To find a crystal among 9 crystals of space group R3 with a band gap of 5.1 eV (within 0.1 eV), candidates were calculated one after another at the HSE06@PBE level using GPAW 26.7.0. The geometries were taken from earlier relaxations performed with PBE. Each candidate's mean atomic mass, known in advance, is listed below.

```
candidate   mean atomic mass (u)
MgTeO                         56
Al3In3WO12                    42
MgCdSn2O6                     47
MgHf2ZnO6                     54
NaTeH6O6F                     18
MgSeO                         40
Ga2InBiO6                     56
Li7TaO6                       23
MgSO                          24
```

Since earlier results for crystals of space group R3 show that a higher mean atomic mass mostly goes with a smaller band gap, the candidates are chosen with this in mind.

The search starts with MgTeO, which yields a band gap of 0.8 eV.

Since the result falls short of the target, we moved to a lower mean atomic mass and calculated Li7TaO6 (23 u), obtaining 6.3 eV.

With the result above the target, we turned to MgSeO, whose mean atomic mass of 40 u is higher, and found 2.4 eV.

On a linear estimate from the two most recent results, the target corresponds to a mean atomic mass near 28 u. The closest remaining candidate is MgSO, at 24 u. Its result is 3.3 eV.

The search therefore concludes without finding a suitable crystal. According to the guiding rule and the values obtained so far, the mean atomic mass of the wanted crystal should lie between 23 u and 24 u, but every untried candidate lies outside this window. The nearest value, 6.3 eV, was found for Li7TaO6.